**Search among crystals of three elements for a given band gap**

The task is to find which of 11 crystals of three elements has a band gap of 1.9 eV, within 0.2 eV. The band gap is calculated for one candidate at a time with GLLB-SC in GPAW. The crystal structures were relaxed beforehand with PBE+D3(BJ).

The mean atomic mass of each candidate, known beforehand, is given in the table below.

| candidate | structure | mean atomic mass (u) |
|---|---|---|
| ZnCd2Br6 | P-3m1 | 86 |
| ZrPtS4 | P2/m | 69 |
| ZrMo2O8 | P-3m1 | 37 |
| Ga2TeSe | Cm | 87 |
| PdPtCl4 | Pc | 74 |
| HfSn2Se6 | C2/m | 99 |
| Sb2Te2Se | R3m | 116 |
| Mo2SeS3 | P3m1 | 61 |
| RbHO | P2_1/m | 34 |
| Hf3Se2S4 | P3m1 | 91 |
| Mo3Se2S4 | P1 | 64 |

In earlier work on crystals of three elements, crystals with a higher mean atomic mass have mostly shown a smaller band gap. The next candidate is chosen with this in mind.

The search began with HfSn2Se6. Its band gap came out as 0.5 eV. The result falls short of the target. The next candidate is therefore Ga2TeSe, whose mean atomic mass is lower at 87 u. Its result was 1.3 eV. The straight line through the two latest results met the target at a mean atomic mass of about 78 u, and PdPtCl4, at 74 u, was the nearest candidate left. It gave 1.8 eV. The result matches the target of 1.9 eV, so this is the crystal that was looked for. The search took three runs.